**Which value of the biaxial strain in the (0001) plane gives GaIn3Te2Se2 (P3m1) the required mean nearest-neighbour distance**

Here is a search problem. For GaIn3Te2Se2 (P3m1), at which biaxial strain in the (0001) plane does the mean nearest-neighbour distance come to 2.7331 Å within 0.0010 Å? The runs use rev-vdW-DF2 in VASP. For this exercise, a calculation can be done at 0, +0.8, +1.6 and +2.4 %, but not in between or beyond these values.

Our first try is at 0 %, and it comes out at 2.7111 Å.

With the result too low, we use a piece of physics: stretching a crystal usually moves its atoms apart. That puts the next setting at +1.6 %, and the calculation gives 2.7256 Å.

Using a linear estimate through the last two points gives about +2.43 %. The nearest setting is +2.4 %, and there the value is 2.7328 Å.

That is within the tolerance of the target, so no further runs are needed.